At which biaxial strain in the (001) plane does the volume per atom of AlCuAgPt (Pmmm) reach 14.363 Å³, within 0.020 Å³? I answer this with PBEsol calculations in GPAW. The available settings are -1, 0, +1 and +2 %, and I have no runs between them.

My first run is at 0 % and yields 14.243 Å³.

Because stretching a crystal usually gives it more volume and the current value is too low, the next setting to try is +2 %. It gives 14.457 Å³.

A linear estimate from the last two runs puts the target near +1.1 %, so I run at +1 %, the closest available setting. It gives 14.350 Å³.

It meets the target of 14.363 Å³ within the tolerance, so I made no further runs.

Here is the complete set of runs, in the sequence in which I performed them.

| strain (%) | volume per atom (Å³) |
|---|---|
| 0 | 14.243 |
| 2 | 14.457 |
| 1 | 14.350 |